For Si3N4 (I-43d), we searched for the strain along [001] under uniaxial stress at which the mean nearest-neighbour distance equals 1.7481 Å to within 0.0004 Å, using MACE-MPA-0 as implemented in MACE. The setting can take only the values -3, -1.5, 0, +1.5 and +3 %, and no other values were available for the calculations.

Starting at 0 %, we obtain 1.7550 Å.
At this point the value is too high. It is known that stretching a crystal usually moves its atoms apart. Following this, we chose -1.5 %, which gives 1.7514 Å.
The linear estimate based on the last two runs is about -2.9 %. At -3 %, the nearest setting available, the result is 1.7484 Å.
That result lies within the tolerance, so the search stops after three runs.